Among 11 crystals of space group I-42m, we seek one whose effective hole mass is 0.25 mₑ, to within 0.04 mₑ. Each candidate is calculated in turn with PBEsol, using VASP. The minimum direct gap of each candidate is known from earlier calculations and is listed in the following table.

```json
[
  {"candidate": "BaNa2SiS4", "minimum direct gap (eV)": 2.9},
  {"candidate": "AlCd2AgTe4", "minimum direct gap (eV)": 0.9},
  {"candidate": "MgZn2CdS4", "minimum direct gap (eV)": 2.0},
  {"candidate": "BaTiAl2O6", "minimum direct gap (eV)": 1.8},
  {"candidate": "BaNa2SiSe4", "minimum direct gap (eV)": 2.2},
  {"candidate": "Hf3TiO8", "minimum direct gap (eV)": 3.5},
  {"candidate": "Ga3InP4", "minimum direct gap (eV)": 1.3},
  {"candidate": "BaNa2SiTe4", "minimum direct gap (eV)": 1.0},
  {"candidate": "Na2CdSnS4", "minimum direct gap (eV)": 2.1},
  {"candidate": "InB3P4", "minimum direct gap (eV)": 0.5},
  {"candidate": "GaCd2AgTe4", "minimum direct gap (eV)": 0.4}
]
```

Since earlier results for crystals of space group I-42m show that a larger minimum direct gap mostly accompanies a larger effective hole mass, we let the minimum direct gap guide the choice. For MgZn2CdS4, the first candidate, the effective hole mass is found to be 0.43 mₑ. Too high a value calls for a smaller minimum direct gap. The next candidate is BaTiAl2O6, at 1.8 eV, and it yields 1.13 mₑ. The rule of thumb fails for BaTiAl2O6, whose result lies further from the target. Other factors besides the minimum direct gap must play a part. We continue the search. Since the value is too high, the next candidate should have a smaller minimum direct gap. We choose GaCd2AgTe4 (0.4 eV), which gives 0.13 mₑ. The last two results suggest, on a straight line, a minimum direct gap of about 0.6 eV. We therefore calculate InB3P4, whose minimum direct gap of 0.5 eV is the closest remaining, and obtain 0.25 mₑ. The value is within the tolerance of the target, and this crystal is the one sought.